Finding the biaxial strain in the (100) plane that sets the minimum direct gap of Si3Ge3N8 (Cc)

Goal: the biaxial strain in the (100) plane where Si3Ge3N8 (Cc)'s minimum direct gap comes to 3.485 eV, within 0.005 eV. Calculations are done with WC in SIESTA 5.4.2. The geometries used here were relaxed with another method, PBEsol. The available settings are -1.5, -1, -0.5 and 0 %, and no others.

The calculation at -1 % comes first. It gives 3.517 eV. This is too high. One run does not show which way to go. So a second run is made at -0.5 %. It gives 3.482 eV. The result is close enough to 3.485 eV. The search ends after two runs. Exactly 3.485 eV would follow at about -0.543 %, by interpolation between the runs.